We look among 14 lead-doped crystals that contain indium for a substitution energy of 0.29 eV within 0.06 eV, calculating one candidate after another with PET-MAD-S 1.6 in UPET. Known distances to the site's neighbours of the candidates, from earlier calculations:

| candidate | crystal structure | defect | mean distance to neighbours (Å) |
|---|---|---|---|
| Li5In4 | P-3m1 | Pb-doped, cell of 36 atoms | 3.1776 |
| In6SbP5 | Pm | Pb-doped, cell of 24 atoms | 2.6817 |
| AlGaIn2Sb4 | Pmm2 | Pb-doped, cell of 32 atoms | 2.9234 |
| GaInTe2 | R-3m | Pb-doped, cell of 52 atoms | 3.1768 |
| GaIn3N4 | P-43m | Pb-doped, cell of 32 atoms | 2.1999 |
| Na3InO2 | Pmmm | Pb-doped, cell of 24 atoms | 2.4125 |
| InCuSeS | R3m | Pb-doped, cell of 28 atoms | 2.8612 |
| Al2InP3 | P3m1 | Pb-doped, −2.4% biaxial strain in the (0001) plane, cell of 24 atoms | 2.5806 |
| Ga2InSb2As | P3m1 | Pb-doped, cell of 24 atoms | 2.8535 |
| InCuSe2 | I-42d | Pb-doped, cell of 32 atoms | 2.8454 |
| GaInSb2 | Cm | Pb-doped, cell of 32 atoms | 3.1905 |
| Ti2InN | P6_3/mmc | Pb-doped, cell of 32 atoms | 3.0503 |
| AlIn2SbAs2 | Imm2 | Pb-doped, cell of 30 atoms | 2.7327 |
| InAgO2 | P6_3/mmc | Pb-doped, cell of 32 atoms | 2.2270 |

The choice is guided by earlier results for lead-doped crystals that contain indium: a larger distance to the site's neighbours mostly means a lower substitution energy.

First: Pb-doped InCuSeS, giving 1.08 eV. Too high, hence Pb-doped Li5In4, with distance to the site's neighbours 3.1776 Å, which is larger. It gives 0.27 eV. Pb-doped Li5In4 gives 0.27 eV and meets the target. Total: two runs.